# Finding the pressure at which SrZrO3 (cubic perovskite) has the lattice parameter a we want

Take SrZrO3 (cubic perovskite). We change its pressure until the lattice parameter a is 4.1019 Å, within 0.0030 Å. The calculations are LDA, done in VASP. Nothing between the listed points is computed. The available settings are 0, 2.5, 5 and 7.5 GPa.

At 5 GPa, the first run gives 4.0664 Å. Right now we are too low. From physics, pressure usually shortens the lattice parameters. So the next run should use 2.5 GPa. That run gives 4.0842 Å. Use the last two points for a linear estimate. That gives about 0.0 GPa. The available setting nearest to it is 0 GPa, with 4.1030 Å. That result falls inside the tolerance. The search ends here, with three runs in total.